# Picking out one of the crystals that contain antimony by its bulk modulus

So here's the problem: of 10 crystals that contain antimony, which one has a bulk modulus of 44 GPa, to within 3 GPa? We'll compute the bulk modulus one candidate at a time, with PBEsol in VASP.

We can start from what earlier calculations tell us, namely the mean nearest-neighbour distance of each candidate:

```
candidate       structure  mean nearest-neighbour distance (Å)
La4SbAs3            Pm-3m                                3.101
Al4GaSb2As3         I-4m2                                2.525
AlGa2SbP2           I-4m2                                2.427
GaIn2Sb3             P3m1                                2.735
B4Sb2AsP             P3m1                                2.097
B4Sb3As             P-43m                                2.170
Li12Bi3Sb           Pm-3m                                2.848
NbIn2SbO8              Cm                                1.960
MgNiSb       half-Heusler                                2.604
AlGa2InSb4           Pmm2                                2.680
```

The choice is guided by earlier results for crystals that contain antimony, in which a larger mean nearest-neighbour distance mostly came with a lower bulk modulus. The first candidate is AlGa2SbP2, which gives 72 GPa. The result is above the target, so we pick a crystal with a larger mean nearest-neighbour distance, namely AlGa2InSb4 at 2.680 Å, and get 50 GPa. If we draw a straight line through the last two points, the target sits at a mean nearest-neighbour distance near 2.749 Å. The closest remaining candidate is GaIn2Sb3, at 2.735 Å, which gives 45 GPa. That meets the target: GaIn2Sb3 gives 45 GPa, after three runs in total.